Which of 11 crystals that contain copper has a bulk modulus of 170.0 GPa, within 5.0 GPa? We calculate the bulk modulus for one candidate at a time with PET-OMAD-S in UPET.

From earlier calculations, the candidates have these volumes per atom:

```
candidate	volume per atom (Å³)
AlCuIr (half-Heusler)	14.9
SrCaCu4Si4 (Cmmm)	16.3
SrCuPdGe2 (I-4m2)	18.7
CuI (wurtzite)	26.4
CaCu4Pt (P-6m2)	15.1
TiAl4Cu (I4/mmm)	18.2
Cd8CuPt3 (Pm-3m)	20.8
CuIr (P4/nmm)	12.9
CuSe (rock salt)	16.0
GaInCu2Te4 (I-4)	28.3
Y4Cu3Ir (Im-3m)	19.8
```

A guide for crystals that contain copper: when the volume per atom is larger, the bulk modulus is mostly lower. Earlier results show this. We start with CuIr, which gives 239.5 GPa. We need to come down, so we choose SrCuPdGe2, whose volume per atom is larger, at 18.7 Å³. This gives 80.1 GPa. A straight line through the last two results puts the target at a volume per atom of about 15.4 Å³. The closest remaining candidate is CaCu4Pt, at 15.1 Å³. It gives 114.4 GPa. This lies below the target. We move to a smaller volume per atom and pick AlCuIr (14.9 Å³). It gives 170.6 GPa. This is the crystal we looked for.